### A wanted lattice parameter a for ZnCdPbO3 (P4mm): finding the right pressure

At which pressure does the lattice parameter a of ZnCdPbO3 (P4mm) come to 4.0421 Å, within 0.0040 Å? This is found out here by a series of calculations with rev-vdW-DF2, carried out in VASP. For this question, the settings at which runs can be carried out are 0, 1.5, 3 and 6 GPa, and no others.

First, the calculation is run at 0 GPa, giving 4.0854 Å.

A value that is too high has been obtained. As pressure usually shortens the lattice parameters, the next run is made at 3 GPa. This run yields 4.0433 Å. This is within the tolerance, so the search is complete.